At what biaxial strain in the (11-20) plane does the density of GaCuSeS (P3m1) come to 4.714 g/cm³, within a tolerance of 0.004 g/cm³? This is settled by calculations at the PBE level in GPAW 26.7.0. Calculations are, however, available only at -1, -0.5, 0, +0.5 and +1 %, so the answer must be drawn from these settings alone.

The first run, at −0.5 %, gives 4.734 g/cm³. Because stretching a crystal usually lowers its density, a value that is too high indicates which side of the range to explore. The next run, at 0 %, yields 4.712 g/cm³.

With the target met to within the tolerance, nothing further is required. Interpolation indicates that exactly 4.714 g/cm³ lies at about −0.045 %.